Which of the 10 cadmium vacancies in crystals that contain selenium has a defect formation energy of 3.0 eV, within 0.1 eV, is found by calculating candidates in turn with PBE in Quantum ESPRESSO.

From earlier calculations, the outward shift of the neighbours of every candidate is known. The values are:

```
candidate   crystal structure                                                defect  mean outward shift of neighbours (Å)
Cd8TeSe7                   Cm            Cd vacancy (site 3 of 8), cell of 31 atoms                                  −0.2
Cd2SeS                  P-4m2                          Cd vacancy, cell of 31 atoms                                  −0.1
Cd2SeSO8                   Pm            Cd vacancy (site 2 of 2), cell of 23 atoms                                   0.1
Cd4Te2SeS                P3m1           Cd vacancy (next to 4 Te), cell of 31 atoms                                  −0.3
Cd6Se5S                    Cm            Cd vacancy (site 2 of 6), cell of 23 atoms                                  −0.1
ZnCd4TeSe4                R3m            Cd vacancy (site 1 of 4), cell of 29 atoms                                  −0.3
CdHgSeS                  P3m1                          Cd vacancy, cell of 35 atoms                                  −0.2
Cd2TeSe                   R3m  Cd vacancy (next to 1 Se and 3 Te), cell of 31 atoms                                  −0.2
Cd3TeSeS                 P3m1   Cd vacancy (next to 1 S and 3 Te), cell of 23 atoms                                  −0.3
Cd3Te2Se               P6_3mc           Cd vacancy (next to 4 Te), cell of 35 atoms                                  −0.3
```

The choice is guided by earlier results for cadmium vacancies in crystals that contain selenium: in these, a larger outward shift of the neighbours mostly comes with a higher defect formation energy.

1. The Cd vacancy in ZnCd4TeSe4 is calculated first and gives 2.1 eV.
2. The value is below the target. The next candidate, the Cd vacancy in Cd8TeSe7, has a larger outward shift of the neighbours of −0.2 Å and yields 3.0 eV.

This is the crystal that was looked for. The search took two runs.